The question is at which strain along [110] under uniaxial stress the transverse strain of TiO2 (I4_1/amd) reaches 0.41 %, within 0.09 %. Calculations with PBE in VASP answer it. Calculations are available only at -2, -1, +1 and +2 %, so the answer must be chosen from these settings.

Starting at -2 % gives 0.87 %.

Because a crystal that is stretched in one direction usually shrinks across it, a value that is too high calls for a move to +1 %. That setting gives -0.42 %.

A straight line through the last two runs reaches the target near -0.9 %. The nearest available setting, -1 %, gives 0.43 %.

The target of 0.41 % is thereby reached within the tolerance, after three runs in total.